## Finding the biaxial strain in the (0001) plane that gives W4SeS7 (R3m) its wanted maximum zone-centre phonon frequency without LO shift

Calculations with PBE+D3(BJ) in the unnamed plane-wave code tell us at which biaxial strain in the (0001) plane the maximum zone-centre phonon frequency without LO shift of W4SeS7 (R3m) equals 422.35 cm⁻¹ within 0.40 cm⁻¹. The available runs use -1, -0.5, 0, +0.5 and +1 %, and nothing lies in between.

At 0 %, the first calculation yields 426.66 cm⁻¹. The result lies above the target, and one run leaves the direction open. We therefore calculate at -0.5 % and find 428.80 cm⁻¹. The last two runs, joined by a straight line, point to about +1.01 %. At +1 %, the nearest available setting, we find 422.34 cm⁻¹. This lies within the tolerance, so the search stops after three runs.